Sought is the one among 15 crystals that contain germanium whose effective electron mass equals 0.26 mₑ within 0.02 mₑ. Each candidate is calculated in turn with mBJ using VASP 6.6.1. All calculations use structures relaxed beforehand with PBEsol. Known values of minimum direct gap, from earlier calculations, are collected in the table below for all candidates.

| candidate | structure | minimum direct gap (eV) |
|---|---|---|
| SiGeO4 | I-4m2 | 5.729 |
| ZnCdGeO4 | Imma | 2.753 |
| HfSiGeSnO8 | I-4m2 | 4.623 |
| MgGeO3 | Pnma | 4.671 |
| SiGeSn2O8 | Cmm2 | 3.074 |
| Si3GeO8 | C2 | 7.143 |
| HfTiGe2O6 | I4mm | 3.222 |
| SiGe2SnO8 | C2 | 5.131 |
| SiGe4Sn | C2 | 0.842 |
| Ge4PbTe2Se3 | R3m | 0.533 |
| SiGeSn4O8 | P3m1 | 1.936 |
| SiGeSn2O8 | C2 | 4.809 |
| SiGe5N8 | R-3m | 3.542 |
| Si3GeP4SeO | P1 | 1.692 |
| HfGe2SnO8 | Cmm2 | 3.569 |

Earlier results for crystals that contain germanium show that those with a larger minimum direct gap mostly also have a larger effective electron mass. This guides the choice of candidates.

1. Starting with SiGe5N8, the calculation gives 0.41 mₑ.
2. Since the result is too high, the next candidate has a smaller minimum direct gap. Si3GeP4SeO, with 1.692 eV, gives 0.37 mₑ.
3. Too high. Moving to a smaller minimum direct gap, the next choice is Ge4PbTe2Se3 (0.533 eV), which yields 0.25 mₑ.

That is close enough to 0.26 mₑ, so the search stops after three runs.